## Search among crystals of space group P2/m that contain nitrogen for a given formation energy

Which of 15 crystals of space group P2/m that contain nitrogen comes to a formation energy of -1.8497 eV/atom, within 0.0600 eV/atom? Calculations with PET-OMat-S in UPET, made one candidate at a time, answer this.

For each candidate, the mean nearest-neighbour distance was already available from earlier calculations. These values are as follows.

```
candidate	mean nearest-neighbour distance (Å)
YScIn2N4	2.3284
HfNb2MoN4	2.2332
Zr5HfN6	2.2732
VCrW2N4	2.1132
GaAlN2	1.7564
Zr2TiN3	2.2106
ZrNbMo2N4	2.2049
Hf2TiCrN4	2.1741
HfTi5N6	2.1249
HfW2N3	2.1721
TiNb7N8	2.1661
NbRuN2	2.1215
Zr6HfTiN8	2.2573
YScAl2N4	2.1566
NbCrMo2N4	2.1391
```

In earlier results for crystals of space group P2/m that contain nitrogen, those with a larger mean nearest-neighbour distance mostly had a lower formation energy. I relied on this when choosing the next candidate.

I began with YScAl2N4, which gave -1.3972 eV/atom. To bring the value down, I chose Zr6HfTiN8, whose mean nearest-neighbour distance is larger at 2.2573 Å. Its result was -1.7975 eV/atom. That places the crystal within the tolerance, and the search among the candidates ended there.